At which pressure does the lattice parameter c of GaAl3N4 (P3m1) reach 20.1290 Å, within 0.0090 Å? We answer this with CHGNet 0.3.0 calculations in the chgnet package. The choice is limited to 0, 1.5, 3 and 4.5 GPa, the only settings at which runs can be made.

The search begins at 0 GPa, which gives 20.2442 Å.

The value is too high. Since pressure usually shortens the lattice parameters, the next setting to try is 1.5 GPa, which gives 20.1944 Å.

From the last two runs, a linear estimate puts the target at about 3.5 GPa. At 3 GPa, the nearest available setting, the result is 20.1341 Å.

This is within the tolerance, so the search stops here.